I looked for the strain along a shortest lattice vector under uniaxial stress at which the electron affinity of WSeS (single layer) hits 4.07 eV (tolerance 0.01 eV), using r2SCAN in VASP. Runs are only available at 0, +1, +2 and +4 %.

Starting at 0 %: 3.79 eV.

Since the starting run used an extreme setting and fell short, everything left lies on one side of it. +2 % is next and gives 3.93 eV.

Drawing a straight line through the last two results gives about +4.0 %. At +4 %, the closest setting, the result is 4.07 eV.

4.07 eV at +4 % is close enough to 4.07 eV. That took three runs.